Suppose we need a volume per atom of 16.5 Å³, within 0.7 Å³, and have 16 crystals that contain germanium to choose from. Using PW91 in Quantum ESPRESSO 7.5, we calculate the volume per atom of one candidate after another. This table lists the known mean atomic mass of each candidate.

| candidate | mean atomic mass (u) |
|---|---|
| Mo2Si3Ge (Amm2) | 58 |
| GeTe (rock salt) | 100 |
| SrAl2Ge2 (P-3m1) | 57 |
| GeTe (zinc blende) | 100 |
| CoGe (P2_13) | 66 |
| LiAg2Ge (Heusler) | 74 |
| ZnAg2Ge (Heusler) | 88 |
| Mg2GeO4 (spinel) | 26 |
| W2Si3Ge (Amm2) | 87 |
| Ru6SiGe2 (P-6) | 87 |
| GeO2 (P4_2/mnm) | 35 |
| Ta2Si3Ge (Amm2) | 86 |
| GeSnO3 (cubic perovskite) | 48 |
| ZrGeO4 (Cmmm) | 38 |
| PtGe (P2_13) | 134 |
| CdAg2Ge (Heusler) | 100 |

In earlier results for crystals that contain germanium, the volume per atom mostly rises with the mean atomic mass, so a higher mean atomic mass points to a larger volume per atom. This guides our choice.

Candidate one is ZrGeO4, and its volume per atom is 11.4 Å³. The result is below the target, so we move to a higher mean atomic mass. The crystal Mo2Si3Ge, at 58 u, gives 14.1 Å³. The last two results give a linear estimate of about 76 u for the mean atomic mass. Of the remaining crystals, LiAg2Ge, at 74 u, is nearest, and it gives 16.7 Å³. That matches 16.5 Å³ closely enough, and we have found our crystal.